At which share of S replaced by Se does S (P4/mmm) reach a mean nearest-neighbour distance of 2.693 Å, within 0.009 Å? We determine this by PBE calculations with the unnamed code. In this protocol, the allowed settings are fixed to 0, 37.5, 50, 87.5 and 100 %. Intermediate settings cannot be run.

The first run, at 87.5 %, gives 2.783 Å.
Too high. To learn the direction, we make a second run at 50 %, which yields 2.697 Å.
That is close enough to the target, and no further run is needed.